Which of the crystals that contain niobium has the required density of states near the Fermi level?

The task is to find, among 16 crystals that contain niobium, a crystal whose density of states near the Fermi level is 0.32 states/eV per atom within 0.05 states/eV per atom. Each candidate is calculated in turn with r2SCAN, using VASP.

The table below gives the mean nearest-neighbour distance of each candidate, taken from earlier calculations.

```
candidate    structure  mean nearest-neighbour distance (Å)
NbNiCu2          F-43m                               2.5555
TiTa2NbC4        I-4m2                               2.2068
Nb6GaPb           Pm-3                               2.6300
NbCo2Ag        Heusler                               2.5945
Ti2NbN3         I4/mmm                               2.1097
NbAg3       Cu3Au type                               2.9338
TaNb2N3          P-3m1                               2.1945
NbCoIrRu          Pmmm                               2.6731
Sc2ZrNbAg4        Pmm2                               2.9095
TaNbC2          P4/mmm                               2.2369
NbP            WC type                               2.5427
KScNb2O6         I-42m                               2.1078
Nb2WMoAs4         Pmm2                               2.5821
TaNbN2           P-3m1                               2.2249
CsSrNbWO6        F-43m                               2.1763
ZrNbSi2           Pmmm                               2.6660
```

Among crystals that contain niobium, a larger mean nearest-neighbour distance has mostly gone with a higher density of states near the Fermi level in earlier results, and this guides which candidate to try.

For the first candidate, CsSrNbWO6, we obtain a density of states near the Fermi level of 0.25 states/eV per atom.

To bring the value up, we move to TaNbN2, whose mean nearest-neighbour distance of 2.2249 Å is larger. Its result is 0.26 states/eV per atom.

Since the value is too low, we choose TaNbC2, with a larger mean nearest-neighbour distance of 2.2369 Å, and obtain 0.33 states/eV per atom.

So this is the crystal we were seeking, and no further candidates need be examined.